## Adjustment of strain along [001] under uniaxial stress to reach a set volume per atom for Sn2PbO3 (P4/nmm)

For Sn2PbO3 (P4/nmm), the strain along [001] under uniaxial stress giving a volume per atom of 18.614 Å³, to within 0.020 Å³, was sought through a series of calculations with rev-vdW-DF2 in VASP 6.6.1. At no setting other than -1.5, -0.75, 0, +0.75 and +1.5 % was a run possible.

The run at 0 % came first and gave 18.846 Å³.

It was known that stretching a crystal usually gives it more volume. As the value was too high, −1.5 % was chosen next, and it gave 18.611 Å³.

The result lay within the tolerance around the target of 18.614 Å³, so no further run was made.

An interpolation between the runs gave about −1.481 % as the setting for exactly 18.614 Å³.